Searching among crystals of space group C2/m for a given Young's modulus

The problem is to find which of 13 crystals of space group C2/m has a Young's modulus of 106.48 GPa, within 10.00 GPa. The Young's modulus is calculated with PBEsol in the unnamed plane-wave code, for one candidate at a time. Earlier calculations provide the volume per atom for every candidate. These values are collected below.

| candidate | volume per atom (Å³) |
|---|---|
| Zr3Ti2NbN6 | 10.829 |
| Ba2LaTaO6 | 15.844 |
| TaNb3V2C6 | 10.302 |
| YScN2 | 12.770 |
| Sr4GeSnO8 | 13.738 |
| Sc2InCu3O6 | 12.934 |
| NiCuAg2Sn4 | 19.801 |
| TiTa2Nb2N5 | 10.305 |
| Ca3Zr2HfN6 | 12.911 |
| Cs2CuAgO2 | 27.234 |
| SrCa4O5 | 14.200 |
| Al2NiS4 | 15.932 |
| Sc3Al2InN6 | 10.556 |

Since earlier results for crystals of space group C2/m show that a larger volume per atom mostly accompanies a lower Young's modulus, we let the volume per atom guide the choice.

1. For Zr3Ti2NbN6, the first candidate, the Young's modulus is found to be 423.76 GPa.
2. As the result is too high, we proceed to NiCuAg2Sn4, whose volume per atom of 19.801 Å³ is larger. The calculation gives 93.34 GPa.
3. Too low a value calls for a smaller volume per atom. The next candidate is Al2NiS4, at 15.932 Å³, and it yields 113.30 GPa.

This meets the requirement, and the search is complete after three runs.